**TiSi (Pnma) and share of Si replaced by Sb: a step-by-step search for a wanted lattice parameter b**

Suppose we want the lattice parameter b of TiSi (Pnma) to be 3.7272 Å, within 0.0060 Å. At which share of Si replaced by Sb does this happen? We find out through calculations with SevenNet-l3i5, run in SevenNet. Only 0, 6.25, 12.5 and 25 % are available as settings for the runs, and any answer must be chosen from among them.

A first run at 6.25 % gives us 3.6792 Å. So far the result is too low. With only one point we do not know which way the setting should move, so a second run at 0 % follows, giving 3.6400 Å. If we draw a straight line through the two most recent results, it meets the target near 13.9 %. We therefore run at 12.5 %, the closest available setting, and get 3.7251 Å. That result is close enough to the target, 3.7272 Å, and the search ends after three runs.